The search concerns which of 12 crystals that contain hafnium has a density of 7.2 g/cm³ to within 0.4 g/cm³. Candidates are evaluated one by one using PBE in CP2K 2026.2.

The mean atomic mass of each candidate, known beforehand, is listed below.

```
candidate           mean atomic mass (u)
HfTa2C3 (Immm)                     96.07
HfTaPb2O6 (P4/mmm)                 86.98
HfSiO4 (I4_1md)                    45.10
Hf4WN5 (I4/mmm)                    96.78
Na5Li3HfO6 (R3)                    27.35
Hf3Ru3BiP2 (P-6)                  123.29
CaHf2PbO6 (Pmm2)                   70.03
Hf2SO (P-6m2)                     101.26
HfTiPb2O6 (Fm-3m)                  73.68
SrHf7 (Pmm2)                      167.13
Hf5PCN3 (Cm)                       97.75
HfSiGe2O8 (P3)                     39.99
```

Among crystals that contain hafnium, a higher density has mostly been found together with a higher mean atomic mass in earlier work. The selection is guided accordingly.

A value of 12.5 g/cm³ is obtained for Hf5PCN3, the first candidate.

The value exceeds the target, so a candidate with a lower mean atomic mass is chosen. For HfSiGe2O8 (39.99 u), 3.4 g/cm³ is obtained.

A straight line through the last two results places the target at a mean atomic mass of about 64.11 u. Of the remaining candidates, CaHf2PbO6 (70.03 u) lies closest and gives 8.2 g/cm³.

A lower mean atomic mass is sought next because the value is too high, and HfSiO4, with a mean atomic mass of 45.10 u, gives 7.3 g/cm³.

With this value, the target of 7.2 g/cm³ is reached, and this crystal was taken as the answer after four runs.